Pressure as a control of the lattice parameter a in MgO (rock salt)

The aim is the pressure that brings the lattice parameter a of MgO (rock salt) to 4.108 Å within 0.007 Å. The calculations use PET-OMAD-S+D3(BJ) in UPET 0.3.1. Calculations are available only at 0, 5, 10 and 20 GPa.

Starting at 0 GPa, we obtain 4.181 Å. It is known that pressure usually shortens the lattice parameters. As the result was too high, the search moved to 5 GPa and obtained 4.141 Å. Drawing a straight line through the last two results gives about 9.1 GPa for the target. At 10 GPa, the nearest setting available, the result is 4.105 Å. The result meets the target of 4.108 Å within the tolerance, ending the search after three runs.